### Screening crystals of two elements by longitudinal speed of sound

This report follows a search among 9 crystals of two elements. The target is a longitudinal speed of sound of 4.90 km/s within 0.08 km/s, and we calculate each candidate with PBEsol in GPAW 26.7.0. For each candidate, the volume per atom is already known from earlier calculations:

```
candidate   structure  volume per atom (Å³)
SiS2           P3_221                21.065
CuBr        rock salt                18.423
SiGe7           P-43m                22.568
InC         rock salt                13.448
ZnSe         wurtzite                22.328
YSb         rock salt                28.525
CaPb3      Cu3Au type                28.658
LiH         rock salt                 8.005
CoIr3      Cu3Au type                13.153
```

Earlier results for crystals of two elements show that those with a larger volume per atom mostly have a lower longitudinal speed of sound, and this guides the choice. The search begins with ZnSe. Its longitudinal speed of sound is 4.37 km/s. To bring the value up, we take SiS2, a crystal with a smaller volume per atom of 21.065 Å³. The result is 4.85 km/s. This is the crystal in question, and the search ends after two runs.